## Search for a target minimum direct gap among crystals that contain indium

We search 15 crystals that contain indium for a minimum direct gap of 1.2 eV, within 0.1 eV, calculating one candidate at a time with HSE06@PBE in GPAW 26.7.0. The geometries were taken from an earlier relaxation with LDA. The table below gives the known mean atomic mass of every candidate.

| candidate | structure | mean atomic mass (u) |
|---|---|---|
| Al2GaInO6 | P-3m1 | 33 |
| GaIn3N4 | P6_3mc | 59 |
| YInAg2Te4 | I-4 | 116 |
| GaInSe3 | Cm | 84 |
| In2Cd3SiO8 | Cm | 52 |
| Y2AlGa2InN6 | P1 | 45 |
| In2Si2O7 | C2/m | 36 |
| Al4InBN6 | P3m1 | 26 |
| Al2Ga3InN6 | Cm | 38 |
| AlGaInN3 | P2_1 | 42 |
| GaInP2 | P3m1 | 62 |
| AlInO3 | R32 | 38 |
| Al2GaInSe6 | Cm | 71 |
| Al2InN3 | P3m1 | 35 |
| GaInN2 | P-4m2 | 53 |

The choice is guided by earlier results for crystals that contain indium, in which a higher mean atomic mass mostly coincides with a smaller minimum direct gap.

Starting with GaInP2, the result is 1.5 eV.

Above the target, the search moves to a higher mean atomic mass and takes Al2GaInSe6 (71 u). This gives 2.2 eV.

Al2GaInSe6 does not follow the expected trend: its result moved away from the target. Other factors besides the mean atomic mass matter, and further candidates are calculated. Being above the target, this calls for a higher mean atomic mass. GaInSe3, at 84 u, gives 1.2 eV.

With a result inside the tolerance, this is the crystal sought, found after three runs.